Target: a mean nearest-neighbour distance of 2.4429 Å for Na2SrGeS4 (I-42m), within 0.0006 Å. The strain along [001] under uniaxial stress is varied in r2SCAN runs with VASP 6.6.1. We can run at -3, -1.5, 0, +1.5 and +3 % only.

A first run at +3 % yields 2.4553 Å. Stretching a crystal usually moves its atoms apart. With the current value too high, the next setting is 0 %, which yields 2.4484 Å. From the last two runs, a straight line points to about -2.4 %. Running at the nearest setting, -3 %, gives 2.4427 Å. The result is within tolerance, which ends the search after three runs.